The question addressed here is which of 14 crystals of space group P4/mmm has a net spin moment per atom of 2.3 μB, within 0.1 μB. The net spin moment per atom is calculated for one candidate at a time with LAK in VASP. The atomic positions and cell shapes were taken from earlier relaxations carried out with PBE.

The densities of states near the Fermi level of the candidates are known from previous calculations and are given below.

```json
[
  {"candidate": "TaMn6PtN2", "DOS within 0.2 eV of the Fermi level (states/eV per atom)": 0.4},
  {"candidate": "BaCaFe2O6", "DOS within 0.2 eV of the Fermi level (states/eV per atom)": 0.1},
  {"candidate": "La2AlNiO6", "DOS within 0.2 eV of the Fermi level (states/eV per atom)": 0.2},
  {"candidate": "Ca2FeSbO6", "DOS within 0.2 eV of the Fermi level (states/eV per atom)": 0.1},
  {"candidate": "Mn6FePtN2", "DOS within 0.2 eV of the Fermi level (states/eV per atom)": 0.6},
  {"candidate": "MnFePt6", "DOS within 0.2 eV of the Fermi level (states/eV per atom)": 0.4},
  {"candidate": "Sr2VSbO6", "DOS within 0.2 eV of the Fermi level (states/eV per atom)": 0.1},
  {"candidate": "LaFeSO2", "DOS within 0.2 eV of the Fermi level (states/eV per atom)": 0.3},
  {"candidate": "Fe2Co2N", "DOS within 0.2 eV of the Fermi level (states/eV per atom)": 0.5},
  {"candidate": "ZrVN2", "DOS within 0.2 eV of the Fermi level (states/eV per atom)": 0.3},
  {"candidate": "NdSn2Pb", "DOS within 0.2 eV of the Fermi level (states/eV per atom)": 0.9},
  {"candidate": "TiNbPb2O6", "DOS within 0.2 eV of the Fermi level (states/eV per atom)": 0.2},
  {"candidate": "BaCo2Bi2O", "DOS within 0.2 eV of the Fermi level (states/eV per atom)": 0.5},
  {"candidate": "CaFeCO2", "DOS within 0.2 eV of the Fermi level (states/eV per atom)": 0.2}
]
```

Earlier results for crystals of space group P4/mmm show that those with a higher density of states near the Fermi level mostly have a larger net spin moment per atom, and this tendency guides the choice of candidates.

1. The search begins with Ca2FeSbO6, for which the calculation gives 0.5 μB.
2. The value lies below the target. The next candidate is therefore Mn6FePtN2, with a higher density of states near the Fermi level of 0.6 states/eV per atom, and its calculation yields 2.3 μB.

This crystal thus satisfies the condition of the search, which ends here.